This section searches 12 crystals of three elements for a mean nearest-neighbour distance of 2.74 Å, with a tolerance of 0.03 Å. We compute the mean nearest-neighbour distance of one candidate after another with r2SCAN in the unnamed code. For every candidate the mean atomic mass is already known. The table gives it.

```
candidate,structure,mean atomic mass (u)
Al2SbAs,R3m,62.7
GaIn2P3,P3m1,65.4
LaScO3,P-6m2,46.4
Sn2SeS,R-3m,87.1
DyNiSb,half-Heusler,114.3
AlMoO4,Cmmm,31.2
TaWGe,I4mm,145.8
Zn5Te4Se,R3m,91.6
TaBiO4,Pbcn,75.7
NbVN2,Cm,43.0
GaIn6Sb7,R3m,115.1
TiAlN,I-4m2,29.6
```

Earlier calculations on crystals of three elements reveal a trend: the crystals with a higher mean atomic mass mostly show a larger mean nearest-neighbour distance as well. The search follows this trend.

The first candidate is GaIn6Sb7, and its mean nearest-neighbour distance comes out as 2.80 Å. Since the result exceeds the target, the next candidate has a lower mean atomic mass. We take DyNiSb (114.3 u) and find 2.74 Å. With this crystal the search reaches its goal. It takes two runs in all.